We want to know at which biaxial strain in the (001) plane the volume per atom of GaInAsP (P-4m2) comes to 24.02 Å³, give or take 0.03 Å³. The calculations were done with PET-MAD-S 1.6 in UPET. Keep in mind that we can run it at -0.75, 0, +0.75 and +1.5 %, and at no other setting.

Starting at 0 %, the result was 24.21 Å³. The value so far is too high. Since stretching a crystal usually gives it more volume, the next setting belongs on the side that corrects this, so I tried -0.75 %, which gives 24.02 Å³. This result is close enough to 24.02 Å³, so no further runs are needed. The search took two runs in total.